In this example we had 15 crystals that contain hydrogen and wanted to find one with a band gap of 4.2 eV, within 0.2 eV. We calculated the band gap with PBE+D3(BJ) in the unnamed code, one candidate at a time. We began by looking up the volume per atom of each candidate, which earlier calculations had already provided. These values are collected here.

| candidate | structure | volume per atom (Å³) |
|---|---|---|
| AsPH8C4S2O | P-1 | 11.34 |
| BaAlSiH | P3m1 | 20.37 |
| Na3HSe | Pm-3m | 17.45 |
| MgH14C2S2N2O10 | P1 | 10.10 |
| HgH4C4N2Cl2 | C2/m | 13.36 |
| PH12C6SN3 | R3m | 8.87 |
| H14C4N10Cl2O | P1 | 10.40 |
| NaH | rock salt | 13.13 |
| H4C | I-43m | 9.88 |
| HC8 | P2 | 7.87 |
| BaH2 | P-3m1 | 16.26 |
| Zr4HSe8 | P-3m1 | 21.77 |
| BH8C2N | P-1 | 7.95 |
| MgH2 | CdCl2 type | 10.12 |
| ZrHSe2 | P-3m1 | 17.13 |

Our choice was guided by earlier results for crystals that contain hydrogen. In those, a larger volume per atom had mostly come with a smaller band gap.

As the first candidate we took BaAlSiH. The result was 0.7 eV.

We were below the target. Following the rule of thumb, we tried HgH4C4N2Cl2, whose volume per atom of 13.36 Å³ is smaller. The result was 2.3 eV.

This was too low, so next we chose a crystal with a smaller volume per atom: H4C, whose volume per atom is 9.88 Å³. It gave 7.8 eV.

A straight line through the last two results put the target at a volume per atom of about 12.16 Å³. Of the candidates left, AsPH8C4S2O came nearest (11.34 Å³), and it gave 3.0 eV.

Using a linear estimate from the last two results, we expected the target at a volume per atom of about 10.97 Å³. Among the remaining candidates, H14C4N10Cl2O was nearest, at 10.40 Å³. It gave 4.1 eV.

This was the crystal we had been looking for, so the search stopped here.